The aim of this experiment is to find the pressure at which Al2AsP (P3m1) has a volume per atom of 22.06 Å³, with a tolerance of 0.03 Å³. The runs use PBE in GPAW 26.7.0. We can perform runs at 0, 0.5, 1, 1.5 and 2 GPa, but at no other settings.

A first calculation at 1.5 GPa returns 21.79 Å³.

The present result is too low, and pressure lowers the volume per atom. This points to 1 GPa as the next setting. There the value comes out at 21.93 Å³.

A straight line through the last two runs reaches the target at about 0.54 GPa. The nearest available setting is 0.5 GPa, which gives 22.07 Å³.

The result lies close enough to the target of 22.06 Å³, and the search stops after three runs.